## Lattice parameter c of Mg3PbS4 (R3m) as a function of pressure

For Mg3PbS4 (R3m), which pressure gives a lattice parameter c of 41.7704 Å within 0.0500 Å? Calculations with PET-MAD-S 1.6+D3(BJ) in UPET decide. The admissible settings are 0, 1.5, 3, 4.5 and 6 GPa, and no others.

The first run is at 0 GPa and gives 42.3209 Å. It is known that pressure usually shortens the lattice parameters. With the value too high, the search moves to 3 GPa, which gives 41.7586 Å. That meets the target of 41.7704 Å within the tolerance, so no further run is needed.